Following the mean nearest-neighbour distance of Ti2N2O (Cc) as the biaxial strain in the (001) plane changes, up to the target value

We want the biaxial strain in the (001) plane at which Ti2N2O (Cc) has a mean nearest-neighbour distance of 1.864 Å, give or take 0.001 Å. To find it we run PBE calculations with VASP. We're limited here, because the only settings available for a run are -3.6, -2.4, -1.2 and 0 %.

Our opening run at -2.4 % yields 1.872 Å. The value so far is too high, and since stretching a crystal usually moves its atoms apart, the next setting to try is -3.6 %, which gives 1.864 Å. This lands close enough to 1.864 Å, so we are done after two runs.